Here the biaxial strain in the (100) plane is varied until the band gap of YVO4 (I4_1/amd) lies within 0.005 eV of 2.872 eV. Every run uses LDA and the program VASP 6.6.1. All geometries were taken from earlier relaxations with HSE06. Only the settings -2, -1, 0, +1 and +2 % can be computed. Intermediate values are not available.

The first run, at 0 %, gives 2.898 eV. The value is above the target. One run alone does not show the direction to move in, so we try −1 % next and obtain 2.928 eV. A straight line through the last two runs reaches the target at about +0.9 %. The nearest available setting is +1 %, which gives 2.873 eV. The value is now close enough to 2.872 eV, and no further runs are needed.